### Finding the pressure that gives MgGe2SnO4 (I4mm) the lattice parameter c I want

Which pressure brings the lattice parameter c of MgGe2SnO4 (I4mm) to 17.402 Å, within 0.010 Å, can be answered with LDA calculations in SIESTA 5.4.2, and that is what was done here. Only 0, 0.5, 1, 1.5 and 2 GPa are available as settings for the runs.

Starting at 0.5 GPa, the calculation yields 17.320 Å. At this point the result is too low. We know that pressure usually shortens the lattice parameters, so the search moves to 0 GPa, and that run gives 17.401 Å. That is within the tolerance of the target, so the search stops here.